Among 8 crystals of 5 elements, a crystal with a band gap of 3.407 eV, within 0.100 eV, is sought. The candidates are calculated individually with HSEsol in the unnamed plane-wave code. The structures used here are those obtained from an earlier relaxation with r2SCAN.

The table below gives the known mean atomic mass for every candidate.

\begin{tabular}{lrr}
\hline
candidate & structure & mean atomic mass (u) \\
\hline
LiTiSnBiO6 & R3 & 47.8 \\
BaSrHfSnO6 & F-43m & 61.8 \\
Y2Sc2Ga2InN7 & Imm2 & 44.3 \\
BaSrZrTiO6 & Pmm2 & 46.0 \\
YScTaNbO8 & P2 & 44.6 \\
BaSrHfTiO6 & F-43m & 54.7 \\
YSc8Ga2InN12 & C2/m & 36.3 \\
BaSrTiPbO6 & Pmm2 & 57.6 \\
\hline
\end{tabular}

Among crystals of 5 elements, a higher mean atomic mass has in earlier results mostly gone together with a larger band gap. The search makes use of this tendency.

For the first candidate, YSc8Ga2InN12, the band gap comes out as 1.429 eV. Being too low, the last result points to a higher mean atomic mass. LiTiSnBiO6, with 47.8 u, is calculated next and gives 3.409 eV. This crystal therefore meets the requirement, and the search concludes after two runs.